### Crystals of four elements screened for a given volume per atom

Among 10 crystals of four elements, we looked for a crystal with a volume per atom of 23.24 Å³, within 0.30 Å³. Each candidate was calculated separately with GFN1-xTB in tblite.

Before the search, the mean atomic mass of every candidate was already known. The values are listed here.

| candidate | mean atomic mass (u) |
|---|---|
| In5AsP3N (Cc) | 75.6 |
| Si4Ge2PbC3 (I-4m2) | 50.1 |
| Al2Ga4As3P3 (C2) | 54.2 |
| Al6GaAs6N (Imm2) | 49.7 |
| Al2Ga2AsP3 (Cm) | 45.2 |
| Al3InAs3P (Amm2) | 56.4 |
| AlGa2InP4 (Aem2) | 50.6 |
| TaMo3Se3S5 (Pm) | 72.2 |
| Ga3InSbP3 (R3m) | 67.3 |
| AlGa2InP4 (Pm) | 50.6 |

The choice of the next candidate followed earlier results for crystals of four elements, in which a higher mean atomic mass was mostly accompanied by a larger volume per atom. The search began with Al2Ga4As3P3. Its volume per atom was calculated as 22.52 Å³. The result was below the target, and we moved to a higher mean atomic mass with Ga3InSbP3 (67.3 u), which gave 24.42 Å³. From the last two results, a linear estimate pointed to a mean atomic mass of about 59.2 u. Among the remaining candidates, Al3InAs3P was closest, with 56.4 u, and its result was 22.57 Å³. After three runs, the search was stopped. The results and the search rule placed the mean atomic mass of the wanted crystal between 56.4 u and 67.3 u, and no remaining candidate had a value there. Of the crystals computed, Al3InAs3P came closest, with 22.57 Å³ against the target of 23.24 Å³.